## Finding a suitable effective hole mass among crystals of space group P3m1 that contain sulfur

Which of 8 crystals of space group P3m1 that contain sulfur has an effective hole mass of 0.376 mₑ, within 0.007 mₑ? To answer this, we calculate the effective hole mass with LDA (VWN) in FLEUR MaX-R8.1, one candidate at a time. These calculations start from structures that had been relaxed with PBEsol, not with the method used for the values themselves. We begin with what is already known. Earlier calculations provide the minimum direct gap for every candidate, and these values are collected here.

```
candidate  minimum direct gap (eV)
Zn5HgS6                        0.8
Zn5PbS6                        1.1
MgCd2S3                        1.4
BeCd2S3                        1.4
ZnBeS2                         3.1
Al2CS                          2.2
Mg3Se2S                        2.4
ZnCd2S3                        1.0
```

The choice is guided by earlier results for crystals of space group P3m1 that contain sulfur. In these, a larger minimum direct gap mostly comes with a larger effective hole mass.

First we calculate ZnCd2S3 and obtain 0.291 mₑ.

As the value falls short of the target, a crystal with a larger minimum direct gap is chosen next. This is MgCd2S3, at 1.4 eV, and the result is 0.374 mₑ.

Since the result lies within the tolerance of the target, this is the crystal we were searching for.